## Search over biaxial strain in the (0001) plane for a target volume per atom of Zr2Rh3Mo (R-3m)

The task was to determine at which biaxial strain in the (0001) plane Zr2Rh3Mo (R-3m) has a volume per atom of 16.7 Å³ to within 0.1 Å³. I answered it with PBE runs in VASP 6.6.1. The available settings are limited to -3, -1.5, 0, +1.5 and +3 %, and I have no runs at any other value.

Starting point: 0 %, result 17.0 Å³. The last value was too high. Because stretching a crystal usually gives it more volume, I chose -1.5 % for the next run, and it gave 16.7 Å³. The result lies within the tolerance of the target, so no further runs are needed.